Which of 12 films with (010) faces has an ionisation energy of 5.55 eV, within 0.10 eV? The ionisation energy is calculated for one candidate at a time, with PBE in VASP 6.6.1. Below, the band gap of each candidate is given as found in earlier calculations.

```
candidate,crystal structure,film,band gap (eV)
PbF2(010),Pnma,7.8 Å,4.39
Al3BP4(010),Cm,5.6 Å,0.75
Al2GaAs2P(010),Imm2,6.0 Å,0.49
MgSiP2(010),Pna2_1,4.0 Å,1.69
TaNO(010),P2_1/c,5.1 Å,0.68
In3AsP2(010),Imm2,6.4 Å,0.56
ZnCd2SeS2(010),Imm2,6.2 Å,1.53
YTaPb2O6(010),Amm2,9.3 Å,2.51
TiZnO3(010),Pna2_1,10.2 Å,2.64
Al2AsP(010),Cm,9.9 Å,0.92
Sc4AlInN6(010),Pmmn,14.2 Å,0.54
Si3GeO8(010),Immm,9.1 Å,2.85
```

Within films with (010) faces, those with a larger band gap have mostly shown a higher ionisation energy in earlier results, and this guides the search.

The first candidate is Si3GeO8(010), and its ionisation energy comes out as 7.75 eV.

The result lies above the target. The next candidate therefore has a smaller band gap: TaNO(010), at 0.68 eV, which gives 3.31 eV.

Next comes MgSiP2(010), whose band gap of 1.69 eV is closest to the linear estimate of 1.77 eV. Its result is 5.91 eV.

A linear estimate from the last two results places the target near a band gap of 1.55 eV. The closest remaining candidate is ZnCd2SeS2(010) (1.53 eV), which yields 5.66 eV.

Too high. A smaller band gap should help, so Al2AsP(010) (0.92 eV) comes next and yields 5.50 eV.

This crystal is the one that was looked for, and the search ends here.